### Matching a target Young's modulus within a set of crystals that contain phosphorus

Which of 13 crystals that contain phosphorus has a Young's modulus of 86.98 GPa, within 2.00 GPa? To answer this, we run PBEsol calculations in VASP 6.6.1, one candidate at a time. Each candidate's mean nearest-neighbour distance is known from earlier calculations. The values are as follows.

```
candidate          mean nearest-neighbour distance (Å)
B6SbP5 (P31m)                                    1.978
Ga4AsP3 (R3m)                                    2.363
AlIn5As2P4 (Pmm2)                                2.498
Al6Sb3As2P (Pmm2)                                2.498
GaIn3Sb2P2 (Amm2)                                2.562
Al3P2N (Imm2)                                    2.066
CuSi2P3 (Imm2)                                   2.230
InBSbP (R3m)                                     2.189
Ga3In3AsP5 (P3m1)                                2.418
Al6Sb2As3P (C2)                                  2.474
Al8Sb4As3P (C2)                                  2.492
Al2BAsP2 (I-4m2)                                 2.230
Ga3InP4 (P-4m2)                                  2.384
```

Earlier results for crystals that contain phosphorus show that those with a larger mean nearest-neighbour distance mostly have a lower Young's modulus. I use this to guide the choice.

The search opens with AlIn5As2P4, which gives 83.57 GPa. To raise the result, we look for a crystal with a smaller mean nearest-neighbour distance. Al8Sb4As3P, at 2.492 Å, gives 86.84 GPa. This matches 86.98 GPa within the tolerance, so the search ends here after two runs.